The band gap of NaH2ClO (Cmcm) depends on the pressure. Target: 5.42 eV, tolerance 0.02 eV. Each run is a PBE calculation in Quantum ESPRESSO. The input structures had already been relaxed using PBEsol. Results can be obtained only for 0, 1.5, 3 and 4.5 GPa.

The first run is at 0 GPa. It gives 5.23 eV. Too low on the first run, which used an end setting. The remaining settings all lie on one side. Next: 1.5 GPa. Result: 5.43 eV. This falls within the tolerance, and the search is done.